Among 15 crystals that contain titanium, the task is to find one with a maximum zone-centre phonon frequency without LO shift of 795.0 cm⁻¹, within 20.0 cm⁻¹. The maximum zone-centre phonon frequency without LO shift is calculated with PBEsol in VASP, one candidate at a time. From earlier calculations, the volume per atom is already known for each candidate. The values are as follows.

```
candidate	structure	volume per atom (Å³)
TiSiO4	I-4m2	10.06
TiWTe8	P422	28.00
Ti2CoCu	P4mm	13.29
CaTiO3	R3c	11.24
TiCr2WC2	P4mm	10.65
TiS	WC type	14.32
HfTiS4	P2_1/m	18.10
SrTiO3	P4mm	11.84
Sr6TiO8	Fm-3m	16.56
La2Ti2O7	Fd-3m	12.66
TiAl3	P4/mmm	16.12
TiAlCu	P3m1	14.43
Ti3Ru2Mo	P4/mmm	14.51
ScTiN2	R-3m	10.12
TiTaSi	P-62m	15.39
```

In earlier results for crystals that contain titanium, the volume per atom and the maximum zone-centre phonon frequency without LO shift mostly move in opposite directions, so that a larger volume per atom tends to mean a lower maximum zone-centre phonon frequency without LO shift. The candidates are picked with this in mind.

First, TiWTe8 is calculated, giving 241.8 cm⁻¹. That is too low. A candidate with a smaller volume per atom is needed, so TiTaSi (15.39 Å³) comes next and gives 498.3 cm⁻¹. Since the value is too low, the next choice is TiSiO4, with a smaller volume per atom of 10.06 Å³. The result is 797.6 cm⁻¹. This is the crystal the search was looking for.